Screening crystals that contain phosphorus by minimum direct gap

The goal here is to find, among 11 crystals that contain phosphorus, a crystal with a minimum direct gap of 0.63 eV, within 0.05 eV. Each candidate is calculated separately with LDA in FLEUR MaX-R8.1. Note the two steps: the structures were relaxed with PBE, and the properties were calculated afterwards with a different method.

We already have the mean atomic mass for all candidates, as listed below.

```
candidate     structure  mean atomic mass (u)
InP         zinc blende                  72.9
Al3GaAs2P2           Pm                  45.3
Al2AsP             P3m1                  40.0
GaBPN              P3m1                  31.4
Al4SbAsP2          Pmm2                  45.8
Mg2PI              P3m1                  51.6
Li3LaSbP           P3m1                  52.1
B2PN                R3m                  16.7
Al2InP3            Imm2                  43.6
AlIn3P4           P-43m                  61.9
Ga3As2P           I-4m2                  65.0
```

In earlier results for crystals that contain phosphorus, the mean atomic mass and the minimum direct gap mostly move in opposite directions, so a higher mean atomic mass points to a smaller minimum direct gap. This guides the choice. We begin with B2PN. Its minimum direct gap comes out as 1.44 eV. Too high. The next choice is Al2InP3, with a higher mean atomic mass of 43.6 u, and it yields 1.56 eV. Here the rule of thumb fails: the result for Al2InP3 lies further from the target. Other things besides the mean atomic mass matter, and we go on. Since the result is above the target, we look for a higher mean atomic mass. InP, at 72.9 u, gives 0.23 eV. Drawing a straight line through the previous two points, the target should be near a mean atomic mass of 64.1 u. The nearest remaining candidate is Ga3As2P, at 65.0 u, which gives 0.36 eV. From a linear estimate, a mean atomic mass of about 48.6 u should hit the target. Of the remaining crystals, Al4SbAsP2 is closest at 45.8 u, and its result is 0.65 eV. Since this is close enough to 0.63 eV, we have found the crystal and stop here after five runs.